A search by band gap among crystals that contain gallium

Question: which of 11 crystals that contain gallium has a band gap of 0.399 eV, within 0.040 eV? The band gap is calculated with vdW-DF2 in SIESTA 5.4.2, one candidate at a time. Before these calculations, the structures were relaxed with PBE+D3(BJ).

The mean atomic mass of each candidate is already known:

```
candidate,mean atomic mass (u)
AlGa2In9Se12 (P31m),89.48
GaIn3Se4 (P3m1),91.26
Al2GaIn9Se12 (P31m),87.70
Ga2BiSb (P4mm),117.55
Ga2SeS (P-3m1),62.62
AlGa2InS6 (Cm),47.36
GaInSe2 (Cm),85.62
Ga2TeSe (R3m),86.50
GaSbTeSe2 (Cm),95.41
Ga4TeSeS2 (P3m1),68.70
Al2GaBN4 (P-6m2),23.82
```

For crystals that contain gallium, a higher mean atomic mass mostly goes with a smaller band gap. We use this to pick the next candidate. Ga2BiSb is calculated first. It gives 0.000 eV. The value falls short. The choice moves to a lower mean atomic mass: GaSbTeSe2, at 95.41 u. It gives 0.000 eV. Too low. Next comes a crystal with a lower mean atomic mass, GaInSe2 (85.62 u). Result: 0.374 eV. This is the crystal that was sought.